At which pressure does the volume per atom of InNi2Sb (P2_1) come to 15.22 Å³, within 0.07 Å³? PBEsol calculations in VASP were used to find out. The available runs covered 0, 3, 6, 9 and 12 GPa, and nothing in between or beyond.

A first calculation at 0 GPa returned 16.13 Å³. It was known that pressure lowers the volume per atom. As the current value was too high, the search moved to 3 GPa, which gave 15.58 Å³. A linear estimate from the last two results put the target at about 5.0 GPa. The run was made at 6 GPa, the closest setting, and gave 15.24 Å³. That value lay within the tolerance, and the search was closed.